Minimum direct gap of crystals that contain nitrogen: search for a target value

Which of 12 crystals that contain nitrogen has a minimum direct gap of 2.2 eV, within 0.1 eV? The minimum direct gap is calculated with HSEsol in the unnamed code, one candidate at a time. Geometries were taken from a prior relaxation with PBEsol. The mean atomic mass is already known for each candidate:

| candidate | mean atomic mass (u) |
|---|---|
| Sc4AlGaIn4N10 (Pm) | 43.8 |
| ScInN2 (R-3m) | 46.9 |
| YSc2In2N5 (C2/m) | 47.8 |
| Sc2AlN3 (P-3m1) | 26.5 |
| Al2GaInN4 (I-4) | 36.8 |
| YSc2Ga2N5 (I-4m2) | 38.8 |
| InN (wurtzite) | 64.4 |
| Si3N4 (P6_3/m) | 20.0 |
| ScGa2BN4 (Cm) | 31.4 |
| ScInN2 (C2/m) | 46.9 |
| Sc3AlN4 (P-6m2) | 27.2 |
| ScGa2B3N6 (Cm) | 25.1 |

Earlier results for crystals that contain nitrogen show that those with a higher mean atomic mass mostly have a smaller minimum direct gap. This trend guided the choice of candidates.

For Al2GaInN4, the first candidate, the minimum direct gap comes out as 3.3 eV.

Since the value is above the target, YSc2In2N5 is chosen for its higher mean atomic mass of 47.8 u. Its result is 2.6 eV.

This is too high, so a crystal with a higher mean atomic mass is next: InN, at 64.4 u. It gives 0.7 eV.

Over three runs, no crystal with the wanted mean atomic mass was found. The rule guiding the search, together with the results, puts this value between 47.8 u and 64.4 u. None of the untried candidates lies in that interval. YSc2In2N5 came closest, at 2.6 eV.